This section records a search among 11 films that contain vanadium for one with a density of states near the Fermi level of 0.465 states/eV per atom, with a tolerance of 0.020 states/eV per atom. Candidates are calculated one after another with r2SCAN using VASP.

Previous calculations give the mean nearest-neighbour distance for each of the candidates. These values are set out in the table that follows.

\begin{tabular}{lrrr}
\hline
candidate & crystal structure & film & mean nearest-neighbour distance (Å) \\
\hline
TiVCN(110) & P4/mmm & 8.3 Å & 2.01 \\
VB2(10-11) & – & 8 Å, V at the surface & 1.87 \\
Ti2VN3(001) & I4/mmm & 18.8 Å & 2.05 \\
Ti5VN6(100) & C2/m & 6.3 Å & 2.04 \\
TaVRu2(110) & P4/mmm & 8.3 Å & 2.57 \\
HfVSi(100) & P4/nmm & 9.1 Å & 2.57 \\
VO2(100) & P4\_2/mnm & 9.1 Å & 1.84 \\
V2SiC(11-20) & R-3m & 4.3 Å & 2.06 \\
Sr2VO4(001) & I4/mmm & 6.3 Å & 2.14 \\
Ti4VN5(001) & Immm & 7.4 Å & 2.01 \\
V3S4(0001) & P6\_3/m & 6.4 Å & 2.25 \\
\hline
\end{tabular}

Among films that contain vanadium, a larger mean nearest-neighbour distance has mostly gone with a higher density of states near the Fermi level in earlier results, and the choice of candidates is guided by this.

The first candidate is HfVSi(100), with a density of states near the Fermi level of 0.787 states/eV per atom.

Since the result exceeds the target, Sr2VO4(001) is chosen next for its smaller mean nearest-neighbour distance of 2.14 Å. Its value is 0.371 states/eV per atom.

Joining the last two results by a straight line gives a mean nearest-neighbour distance of about 2.24 Å for the target. V3S4(0001), with 2.25 Å, is the closest of those remaining and gives 0.680 states/eV per atom.

The search was closed after three runs without a match. On the results so far and the rule guiding the search, the crystal sought should have a mean nearest-neighbour distance between 2.14 Å and 2.25 Å, yet none of the untried candidates falls within that interval. The closest value found was that of Sr2VO4(001), at 0.371 states/eV per atom.